## Screening of crystals of space group C2/m by Debye temperature

This entry records a search among 13 crystals of space group C2/m for one with a Debye temperature of 646.5 K, to within 20.0 K. Candidates are calculated one after another using MACE-MPA-0 in MACE. The table below lists the volume per atom of the candidates, taken from previous calculations.

```json
[
  {"candidate": "MnNi2Pt", "volume per atom (Å³)": 12.9},
  {"candidate": "Mg3Zn2O5", "volume per atom (Å³)": 9.9},
  {"candidate": "Ta6WC7", "volume per atom (Å³)": 11.1},
  {"candidate": "MgCd6O7", "volume per atom (Å³)": 13.1},
  {"candidate": "ZrHf2TiO2", "volume per atom (Å³)": 14.9},
  {"candidate": "Li2ScAsS4", "volume per atom (Å³)": 18.1},
  {"candidate": "NaLiY2Se4", "volume per atom (Å³)": 24.8},
  {"candidate": "YAl4N5", "volume per atom (Å³)": 10.3},
  {"candidate": "Sr2RuSnO6", "volume per atom (Å³)": 13.3},
  {"candidate": "CuAu2Sn3", "volume per atom (Å³)": 22.4},
  {"candidate": "LaMg2NbO6", "volume per atom (Å³)": 13.9},
  {"candidate": "Co3Ni2Si10", "volume per atom (Å³)": 13.1},
  {"candidate": "LiAg3Rh2O6", "volume per atom (Å³)": 12.9}
]
```

For crystals of space group C2/m, previous results indicate that the Debye temperature is mostly lower when the volume per atom is larger. This is used to order the candidates. The first calculation, for MnNi2Pt, yielded 367.0 K. The value lies below the target. The next calculation was for Mg3Zn2O5, which has a smaller volume per atom (9.9 Å³), and the result was 659.6 K. This identifies the crystal in question, and no further candidates were examined.